# Matching a target Debye temperature within a set of crystals of space group R-3m that contain oxygen

Among 10 crystals of space group R-3m that contain oxygen, the goal is a Debye temperature of 379.47 K, within 10.00 K. Candidates are calculated individually with PBEsol using Quantum ESPRESSO.

The table below lists the volume per atom of each candidate, as known from earlier calculations.

```
candidate  volume per atom (Å³)
CaZn3O4                  10.536
NaMoO2                   10.181
NaCoO2                    9.309
MgZnO2                    9.532
KScO2                    13.404
YOF                      12.887
Ba2CaB2O6                13.631
Mg3ZnO4                   9.452
Mg2ZnCdO4                10.351
Al2CO                     9.962
```

Among crystals of space group R-3m that contain oxygen, the earlier results show a trend: a larger volume per atom mostly comes with a lower Debye temperature. This tells us where to look.

The first candidate is NaCoO2, with a Debye temperature of 675.75 K. Too high, so the next choice is KScO2, whose volume per atom is larger at 13.404 Å³. The result is 605.04 K. This is too high. Going to a larger volume per atom leads to Ba2CaB2O6, at 13.631 Å³, which gives 286.47 K. To sum up the three runs: the results and the search rule point to a volume per atom somewhere between 13.404 Å³ and 13.631 Å³ for the crystal we want. Looking through the candidates not yet tried, none has a volume per atom in that interval. The best result so far remains 286.47 K, for Ba2CaB2O6.